## A target longitudinal speed of sound for SnSe (rock salt) and the share of Sn replaced by Ca that yields it

We vary the share of Sn replaced by Ca for SnSe (rock salt). The goal is a longitudinal speed of sound of 4.3 km/s, within 0.1 km/s. The calculations use PBEsol in VASP 6.6.1. The calculations can be done only at 0, 25, 50, 75 and 100 %.

A first run at 25 % gives 4.1 km/s. We are below the target. With one run, the trend is unknown. The next run is at 50 % and gives 4.3 km/s. This result matches 4.3 km/s within the tolerance. So the search is complete.